Adjustment of biaxial strain in its plane to reach a target ionisation energy in Pb2SeS (single layer)

Calculations with r2SCAN in GPAW are used to find the biaxial strain in its plane at which the ionisation energy of Pb2SeS (single layer) comes to 4.47 eV, to within 0.01 eV. The crystal structures had been relaxed with LDA beforehand. Calculations are available only at 0, +0.5, +1 and +2 %.

Initially, a run is made at 0 %. It returns 4.41 eV. A value that is too low at the very edge of the range leaves only one direction open. Accordingly, +0.5 % is tried next, with a result of 4.47 eV. This lies within the tolerance, and no further runs are required.